Which biaxial strain in the (0001) plane gives Zn2GeSnO6 (R3) the wanted mean nearest-neighbour distance

The task is to find the biaxial strain in the (0001) plane at which Zn2GeSnO6 (R3) has a mean nearest-neighbour distance of 1.9784 Å, to within 0.0010 Å. The calculations use SevenNet-0 in SevenNet 0.13.0. The choice of settings is limited to 0, +1, +2 and +3 %.

The first run, at 0 %, gives 1.9690 Å.

So far the result is too low. We know that stretching a crystal usually moves its atoms apart. This points to +1 % as the next setting, which gives 1.9780 Å.

The value is close enough to the target, so the search ends after two runs.